This search covers 16 crystals of space group P3m1 that contain nitrogen. The target formation energy is -0.334 eV/atom, within 0.040 eV/atom. Candidates are calculated one after the other with PBEsol in VASP. Known values of volume per atom from earlier calculations are given in the table for each candidate.

<table>
<tr><th>candidate</th><th>volume per atom (Å³)</th></tr>
<tr><td>MgMoN2</td><td>9.80</td></tr>
<tr><td>ZrHfCrN3</td><td>10.47</td></tr>
<tr><td>In3TlN4</td><td>15.95</td></tr>
<tr><td>NbMo2CN2</td><td>10.28</td></tr>
<tr><td>In3As2N</td><td>23.63</td></tr>
<tr><td>Al5InSbN5</td><td>13.37</td></tr>
<tr><td>YIn4B3N8</td><td>12.05</td></tr>
<tr><td>AlInBN3</td><td>10.50</td></tr>
<tr><td>HfNbRuN3</td><td>10.36</td></tr>
<tr><td>GaInN2</td><td>13.40</td></tr>
<tr><td>Al2GaB3N6</td><td>8.32</td></tr>
<tr><td>AlInSbN</td><td>21.36</td></tr>
<tr><td>Ga6PN5</td><td>12.60</td></tr>
<tr><td>AlGa3In4N8</td><td>13.28</td></tr>
<tr><td>Ga3AlN4</td><td>11.14</td></tr>
<tr><td>Al3Ga2In3N8</td><td>12.51</td></tr>
</table>

Earlier data on crystals of space group P3m1 that contain nitrogen: volume per atom and formation energy mostly rise together. So a larger volume per atom points to a higher formation energy. This guides the selection.

AlInSbN is calculated first. The formation energy is -0.006 eV/atom. The last result is too high, so the search moves to a smaller volume per atom. In3TlN4 (15.95 Å³) gives 0.184 eV/atom. The result of In3TlN4 contradicts the rule of thumb. It lies further from the target. The volume per atom is not the only factor. The search goes on. To lower the result, Ga3AlN4 is taken next, with a smaller volume per atom of 11.14 Å³. It gives -0.845 eV/atom. A straight line through the last two results puts the target at a volume per atom of about 13.53 Å³. Closest among those left is GaInN2 (13.40 Å³), which gives -0.252 eV/atom. A straight line through the last two results puts the target at a volume per atom of about 13.09 Å³. Of the candidates left, AlGa3In4N8 comes nearest with 13.28 Å³, and it gives -0.351 eV/atom. This crystal is the one sought. The search ends.